For BaTiO3 (P4mm), the task is to locate the strain along [100] under uniaxial stress that gives a uniaxial stress of 4.5 GPa, with a tolerance of 0.5 GPa. The runs are done with r2SCAN in VASP. We cannot choose the setting freely, because runs are possible only at -2, -1, +1 and +2 %.

The search begins at +1 %, where the value is 2.2 GPa. Our current result is too low. We know from physics that more stretching needs more tensile stress. This points to +2 % as the next setting, and the calculation gives 4.3 GPa. This is within the tolerance of the target, so the search ends here.